Screening sheets that contain molybdenum by in-plane Young's modulus

The search asks which of 10 sheets that contain molybdenum has an in-plane Young's modulus of 105.89 N/m, within 1.00 N/m. The in-plane Young's modulus is calculated with PBE in the unnamed plane-wave code, one candidate at a time. The following table lists the candidates together with their mean nearest-neighbour distance, which earlier calculations had already provided.

| candidate | mean nearest-neighbour distance (Å) |
|---|---|
| WMo2Te3S3 | 2.53 |
| WMoS4 | 2.41 |
| MoSe2 | 2.54 |
| MoS2 | 2.41 |
| MoTeS | 2.51 |
| Mo3SeS5 | 2.43 |
| Mo3Se2S4 | 2.44 |
| W2MoTe3S3 | 2.53 |
| WMoTe4 | 2.74 |
| WMoSe4 | 2.54 |

The choice of candidates followed a trend seen in earlier results for sheets that contain molybdenum, where a larger mean nearest-neighbour distance mostly comes with a lower in-plane Young's modulus.

The first candidate is MoTeS, which gives 99.70 N/m. To bring the value up, the search turns to Mo3SeS5, which has a smaller mean nearest-neighbour distance of 2.43 Å. Its result is 119.97 N/m. Since the value lies above the target, the search moves to a larger mean nearest-neighbour distance and takes Mo3Se2S4 (2.44 Å), which yields 116.39 N/m. For this search, the expected mean nearest-neighbour distance lay between 2.44 Å and 2.51 Å, as indicated by the results so far and by the rule used to choose candidates. Since no untried candidate has a mean nearest-neighbour distance in that window, the search was ended there. The closest value came from MoTeS, at 99.70 N/m.